Among 15 crystals that contain tungsten, which one has a formation energy of -0.166 eV/atom to within 0.020 eV/atom? I find out by calculating candidates one by one with PBE+D3(BJ), in VASP 6.6.1.

Earlier calculations give the following values of volume per atom for the candidates.

| candidate | structure | volume per atom (Å³) |
|---|---|---|
| NbWMoS6 | Cm | 17.5 |
| NbWTeS3 | Pm | 19.5 |
| WMoTe4 | P2_1/m | 24.4 |
| W3MoSe4S4 | P3m1 | 18.6 |
| NbWN2Cl2 | Cm | 15.1 |
| ReW2MoSeS7 | Pm | 17.6 |
| Hf2W2TeSe7 | P3m1 | 22.4 |
| WMoS4 | Pmma | 17.3 |
| Ti3WSe5S3 | Pm | 19.7 |
| Cu2WS4 | I-42m | 20.4 |
| WMoSe4 | C2/m | 19.8 |
| Nb2WMoSe8 | Pmm2 | 20.4 |
| WMoTeS3 | Pmn2_1 | 19.1 |
| Re2W2TeSe3S4 | Pm | 19.0 |
| WMo3Se4S4 | Pm | 18.6 |

For crystals that contain tungsten, earlier results show that a higher formation energy mostly comes with a larger volume per atom. This guides my choice among the candidates.

1. I start with NbWTeS3 and obtain -0.818 eV/atom.
2. Since the result lies below the target, I choose a candidate with a larger volume per atom. It is WMoTe4 (24.4 Å³), and the result is -0.164 eV/atom.

The search is complete after two runs, since this is the crystal sought.